**Finding the biaxial strain in the (0001) plane that gives WMoSe4 (P-6m2) a target effective electron mass**

Using rev-vdW-DF2 in VASP, the biaxial strain in the (0001) plane was adjusted from run to run to bring the effective electron mass of WMoSe4 (P-6m2) to 0.564 mₑ, within 0.010 mₑ. The available settings are limited to -1, 0, +1 and +2 %.

The first run, at 0 %, gives 0.527 mₑ.

Too low so far. To establish the direction, a second point is taken at +1 %, which yields 0.565 mₑ.

That lies close enough to 0.564 mₑ, and the search stops after two runs.

For exactly 0.564 mₑ, interpolation between runs gives a setting of about +0.97 %.